# Notes on thickness of a film with (110) faces and the target ionisation energy of LiH (rock salt)

Target: an ionisation energy of 3.92 eV for LiH (rock salt), within 0.01 eV. To get there, the thickness of a film with (110) faces is changed and each run is calculated in GPAW 26.7.0 with PBEsol. We can set up runs at 4.2, 7, 9.8 and 12.6 Å and at no other setting.

Run 1, at 12.6 Å, yields 4.19 eV. Too high on the first run, which already used an extreme setting. The remaining choices all lie on one side. Trying 9.8 Å: 4.14 eV. The last step went the right way but not far enough. Further on, at 7 Å, the value is 4.06 eV. The step helped but fell short. Next is 4.2 Å, with 3.92 eV. Target reached, and the search ends after four runs.